Search over share of Ba replaced by Sr for a target band gap in Ba3Nb2O8 (R-3m)

For Ba3Nb2O8 (R-3m) we set out to find the share of Ba replaced by Sr at which its band gap reaches 4.64 eV, within 0.02 eV, by calculation with MS2 in VASP. All calculations start from structures that had previously been relaxed with r2SCAN. Only the settings 0, 33.3, 66.7 and 100 % were available for runs, and no values between them have been computed.

At 66.7 %, the first calculation returned 4.71 eV. Since the value was above the target and one run alone gave no indication of direction, we tried 0 % next and obtained 5.00 eV. The direction turned out to be wrong, so the following run went the other way, to 100 %, where we found 4.65 eV. That is close enough to the target of 4.64 eV, and no further runs were needed.